We search 8 crystals that contain zinc for a maximum zone-centre phonon frequency without LO shift of 543.80 cm⁻¹ within 9.00 cm⁻¹, calculating each candidate separately with PBEsol+D3(BJ) in GPAW. The following table lists the volume per atom for each candidate, taken from earlier calculations.

```
candidate  structure  volume per atom (Å³)
LiZn           Fd-3m                  13.1
ZnCdSe2         P3m1                  24.3
MgZnSe2        P-6m2                  22.3
Zn2TeSe          R3m                  24.2
ZnHgS2         P-4m2                  21.6
ZnO         wurtzite                  11.6
Zn4TeSe3       P-43m                  22.9
Zn4TeSe2S       P3m1                  22.1
```

For crystals that contain zinc, earlier results link a larger volume per atom to a lower maximum zone-centre phonon frequency without LO shift in most cases, and the choice of the next candidate follows this trend.

For Zn4TeSe2S, the first candidate, the calculation yields 330.48 cm⁻¹. Since the value is too low, we move to a smaller volume per atom and calculate LiZn (13.1 Å³), which yields 449.18 cm⁻¹. That is too low, so the next candidate has a smaller volume per atom: ZnO, at 11.6 Å³. It gives 544.96 cm⁻¹. This crystal reaches the target of 543.80 cm⁻¹ within the tolerance, and the search stops.